# Screening of crystals that contain aluminium for a chosen band gap

Among 9 crystals that contain aluminium, we search for one with a band gap of 1.33 eV within 0.10 eV. Candidates are computed one by one using PBE in Quantum ESPRESSO. As a starting point, the table below gives the mean nearest-neighbour distance of each candidate from earlier calculations.

| candidate | structure | mean nearest-neighbour distance (Å) |
|---|---|---|
| Al2BAs2P | Imm2 | 2.20 |
| Y2Sc2AlInN6 | C2 | 2.19 |
| AlInS3 | R32 | 2.47 |
| TaAlO4 | I-4m2 | 1.95 |
| ScAl3N4 | P-43m | 1.95 |
| Al5Mo3 | P4/mmm | 2.70 |
| Al2Cu | CdI2 type | 2.57 |
| Al6CuIr | P-6m2 | 2.51 |
| Ti2Al3C4 | P6_3/mmc | 2.05 |

The choice of candidates relies on a trend from earlier results for crystals that contain aluminium: a larger mean nearest-neighbour distance mostly goes with a smaller band gap.

For Al5Mo3, the first candidate, the calculated band gap is 0.00 eV.

Since the value is too low, AlInS3 is tried next, having a smaller mean nearest-neighbour distance of 2.47 Å. It yields 1.27 eV.

This identifies the crystal sought, which concludes the search.